Search over biaxial strain in the (10-10) plane for Li2MgPb (P6_3/mmc): the strain normal to the plane should come to -0.64 % within 0.20 %. Calculations: SevenNet-0, SevenNet. Only the settings -2.4, -1.2, +1.2 and +2.4 % are open for runs.

Run 1 at -1.2 % yields 0.83 %.

Current value: too high. It is known that a crystal that is stretched in a plane usually gets thinner across it. This points to +2.4 % as the next setting, and it gives -1.42 %.

A straight line through the last two runs reaches the target at about +1.2 %. Nearest available setting: +1.2 %, giving -0.75 %.

That lies close enough to the target of -0.64 %, and the search stops here after three runs.